Among 12 films that contain indium, a crystal with an electron affinity of 3.71 eV, to within 0.05 eV, was sought. Candidates were calculated one after another with HSEsol, using VASP. The crystal structures had been relaxed beforehand with PBEsol. The table below gives the band gap of every candidate, as known from previous calculations.

\begin{tabular}{lrrr}
\hline
candidate & crystal structure & film & band gap (eV) \\
\hline
Sc5Al5In10P4N16(010) & – & 8 Å, P at the surface & 2.104 \\
Al2InAsP2(11-20) & P3m1 & 6.0 Å & 1.072 \\
Sc5Al5In10As4N16(010) & – & 8 Å, As at the surface & 1.880 \\
Cs2RbIn3Te6(101) & – & 8 Å, Cs at the surface & 2.035 \\
InAs(110) & zinc blende & 12.9 Å & 1.190 \\
Al2InP3(11-20) & P3m1 & 7.9 Å & 2.024 \\
TaInO4(001) & P2/c & 5.2 Å & 4.387 \\
GaIn3N4(010) & Cm & 6.9 Å & 1.583 \\
In3Sb2P(010) & Imm2 & 6.7 Å & 0.845 \\
InCuSe2(110) & I-42d & 8.2 Å & 1.535 \\
AlGaInAs3(11-20) & P3m1 & 6.2 Å & 0.870 \\
InI(001) & – & 12 Å, In at the surface & 1.954 \\
\hline
\end{tabular}

Earlier results for films that contain indium showed that those with a larger band gap mostly had a smaller electron affinity, and this guided the choice of candidates. The first candidate was GaIn3N4(010), whose electron affinity came out as 4.54 eV. Being too high, the result led to the choice of Sc5Al5In10P4N16(010), a crystal with a larger band gap of 2.104 eV, which yielded 4.13 eV. The value lay above the target, so the search moved to a larger band gap. For TaInO4(001), with 4.387 eV, the calculation gave 3.73 eV. With this result the search was complete, as the crystal met the target.